Here it is shown how one of 9 point defects in crystals that contain carbon can be found with a defect formation energy within 0.2 eV of 5.4 eV. Each calculation is made with PBE in the unnamed code and covers a single candidate. Before the search is started, the known values of outward shift of the neighbours for the candidates are listed, taken from earlier calculations.

| candidate | crystal structure | defect | mean outward shift of neighbours (Å) |
|---|---|---|---|
| MoC | WC type | Mo vacancy, cell of 35 atoms | 0.1 |
| Si4SnC5 | R3m | C vacancy (site 2 of 5), cell of 29 atoms | 0.0 |
| W5Mo2C7 | Cm | W vacancy (site 4 of 5), cell of 41 atoms | 0.1 |
| Zr2Hf4C3N3 | Cm | N vacancy (site 3 of 3), cell of 23 atoms | 0.0 |
| MoSi3C4 | Cm | Si vacancy (site 3 of 6), cell of 31 atoms | 0.2 |
| Hf2Ta3Nb3C8 | Cm | C vacancy (site 5 of 8), cell of 31 atoms | 0.1 |
| TaC | P6_3mc | C vacancy (site 3 of 3), cell of 35 atoms | -0.2 |
| TiSiC2 | Cm | Si vacancy (site 4 of 5), cell of 39 atoms | 0.7 |
| TaNbC | C2/m | C vacancy, +1.5% biaxial strain in the (11-20) plane, cell of 23 atoms | 0.0 |

For point defects in crystals that contain carbon, the outward shift of the neighbours and the defect formation energy have mostly risen together in earlier results: a larger outward shift of the neighbours went with a higher defect formation energy. The next candidate is chosen on this basis. The search is started with the C vacancy in TaC. Its defect formation energy comes out as 1.3 eV. This result is too low, so a crystal with a larger outward shift of the neighbours is chosen next: the Si vacancy in MoSi3C4, whose outward shift of the neighbours is 0.2 Å. It gives 5.1 eV. The value is too low. The next candidate is therefore the Si vacancy in TiSiC2, whose outward shift of the neighbours of 0.7 Å is larger, and 5.4 eV is found for it. The crystal that was sought has thus been found.